This experiment searches 8 crystals that contain gallium for a band gap of 0.905 eV, with a tolerance of 0.060 eV. The band gap of each candidate is obtained separately with PBEsol+D3 in GPAW 26.7.0. The crystal structures had been relaxed beforehand with LDA.

For each candidate the mean atomic mass is known in advance. The table gives these values.

| candidate | structure | mean atomic mass (u) |
|---|---|---|
| Al4GaP5 | Imm2 | 33.3 |
| Al4GaSb5 | Imm2 | 78.6 |
| Al2GaN3 | P6_3mc | 27.6 |
| GaIn2As3 | I-4m2 | 87.4 |
| Al2GaP3 | P3m1 | 36.1 |
| Ga2InSb3 | I-4m2 | 103.3 |
| GaIn2Sb3 | I-4m2 | 110.8 |
| Al4GaAs5 | Imm2 | 55.2 |

For crystals that contain gallium, previous results show that the band gap is mostly smaller where the mean atomic mass is higher. The next candidate is chosen with this in mind.

The search starts with Al2GaN3, which gives 3.407 eV.

Too high. Moving to a higher mean atomic mass, the search takes Ga2InSb3, whose mean atomic mass is 103.3 u, and obtains 0.000 eV.

Estimate (straight line through the last two results): mean atomic mass about 83.2 u. Nearest remaining: GaIn2As3 (87.4 u). Result: 0.000 eV.

Too low. Moving to a lower mean atomic mass, the search takes Al4GaSb5, whose mean atomic mass is 78.6 u, and obtains 0.981 eV.

After four runs, the search was stopped. The selection rule, applied to the data collected, places the required mean atomic mass between 78.6 u and 87.4 u. No untried candidate lies within these bounds. Nearest result: Al4GaSb5, with 0.981 eV.